The biaxial strain in the (010) plane that gives W3MoSe8 (Pmm2) a chosen density

The target is a density of 8.712 g/cm³ for W3MoSe8 (Pmm2), within 0.020 g/cm³. The setting to vary is biaxial strain in the (010) plane. Each run uses CHGNet 0.3.0+D3(BJ) in the chgnet package. The settings at which a calculation may be performed are restricted to -2, -1, 0, +1 and +2 %.

The search begins at 0 %. There the value is 8.867 g/cm³. So far the result was too high. It is known that stretching a crystal usually lowers its density. That pointed to +1 % as the next setting. The run gave 8.760 g/cm³. Progress, but not enough. The next run goes further, to +2 %. The result is 8.651 g/cm³. Between +1 % and +2 % there is no other setting. The target, 8.712 g/cm³, falls between their results. Neither is close enough. The best result is 8.760 g/cm³, from +1 %. Interpolating linearly gives an estimate of about +1.4 %.